At which biaxial strain in the (0001) plane does WS2 (R3m) reach a mean nearest-neighbour distance of 2.394 Å, within 0.001 Å? I worked this out with r2SCAN+D3(BJ) calculations in the unnamed code. For the setting itself, the options are limited to -2.25, -1.5, -0.75 and 0 %.

The run at 0 % came first, with 2.404 Å. With the current value too high, and given that stretching a crystal usually moves its atoms apart, the sensible next step was -1.5 %. It produced 2.394 Å. This lands close enough to the target of 2.394 Å, and the search ended after two runs.